# Finding the strain along [010] under uniaxial stress that gives GeS (Pnma) a chosen minimum direct gap

At what strain along [010] under uniaxial stress does GeS (Pnma) reach a minimum direct gap of 1.23 eV, to within 0.01 eV? Calculations with rev-vdW-DF2 in VASP 6.6.1 answer this. The set of possible runs is fixed: -2, -1, 0, +1 and +2 %.

A first calculation at −2 % yields 1.10 eV. The first run used the setting at one end of the range, and its value came out too low. That leaves only the settings on one side, so −1 % is tried next. It gives 1.13 eV. From a straight line through the last two runs, the target should lie near +2.3 %. A run at +2 %, the nearest setting on offer, gives 1.28 eV. Drawing a straight line through the last two results puts the target at roughly +1.0 %. We therefore run at +1 %, the closest setting available, and get 1.23 eV. That is close enough to the target of 1.23 eV, and the search stops after four runs.

For reference, all runs are set out here in chronological order.

```
strain (%),minimum direct gap (eV)
-2,1.10
-1,1.13
2,1.28
1,1.23
```